The search is among 11 crystals that contain iron. The target is a band gap of 0.62 eV, within 0.03 eV. Calculations are made singly, with rSCAN in GPAW 26.7.0.

The volume per atom of each candidate is known from earlier calculations. The values are listed below.

| candidate | volume per atom (Å³) |
|---|---|
| FeMo (CsCl type) | 13.74 |
| VFeBi (half-Heusler) | 17.06 |
| FeO (rock salt) | 9.76 |
| NbFeSb (half-Heusler) | 17.28 |
| TiFe2Sn (Heusler) | 13.45 |
| FeSi (CsCl type) | 10.28 |
| Fe2S3 (R-3c) | 13.71 |
| VFeP (half-Heusler) | 12.49 |
| VFeSb (half-Heusler) | 15.86 |
| ScFe2RuO6 (R3) | 10.61 |
| NbFeBi (half-Heusler) | 18.40 |

Earlier results are available for crystals that contain iron. They show that those with a larger volume per atom mostly have a larger band gap, and the candidates are chosen accordingly.

A first calculation is made for ScFe2RuO6. It gives 0.00 eV. Too low a value is found. Next comes VFeBi, whose volume per atom is larger, at 17.06 Å³. The result is 0.62 eV. The target of 0.62 eV is met by this crystal. The search stops here.